We seek the pressure for which the lattice parameter a of Si2GeSnO8 (Immm) equals 5.7308 Å within 0.0030 Å. The calculations are done with PET-OMAD-S using UPET. The set of possible settings was limited to 0, 3, 6, 9 and 12 GPa.

A first calculation at 0 GPa returns 5.7457 Å. The result so far is too high. It is known that pressure usually shortens the lattice parameters. The next run therefore uses 6 GPa. It gives 5.7172 Å.

A linear estimate from the last two points puts the target near 3.1 GPa. We run at 3 GPa, the closest setting available. The result is 5.7314 Å. The result is within the tolerance. No further runs are needed.